Using PBEsol in the unnamed code, runs on MoN (P6_3/mmc) are made at several values of biaxial strain in the (0001) plane until the density comes to 9.51 g/cm³, within 0.02 g/cm³. It should be recorded that runs were possible at -1.6, -0.8, 0, +0.8 and +1.6 % and at no other settings.

A first calculation was made at −0.8 %. It gave 9.41 g/cm³. The present result is too low, and because stretching a crystal usually lowers its density, the appropriate side of the range is clear. The next run, at −1.6 %, returned 9.52 g/cm³. This result falls within the accepted tolerance around the target of 9.51 g/cm³. No further setting was tested. Interpolation between the runs places exactly 9.51 g/cm³ near −1.527 %.